At what pressure does the change in volume per atom of TiSi2GeO8 (P3m1) come to −7.361 %, within 0.400 %? I answered this with rigid-ion Morse calculations in LAMMPS 22 Jul 2025. In practice, runs were possible at the following settings and no others: 5, 10, 15 and 20 GPa.

Starting at 20 GPa gives a value of −12.543 %. The first run used the setting at one end of the available range, and the value it gave was too low. This meant that only the settings on one side of it were left to try, so the next run used 15 GPa, which gave −10.079 %. A linear estimate based on the last two runs gives about 9.5 GPa. The nearest available setting is 10 GPa, and there the result is −7.259 %. As this falls within the tolerance, no further runs were needed.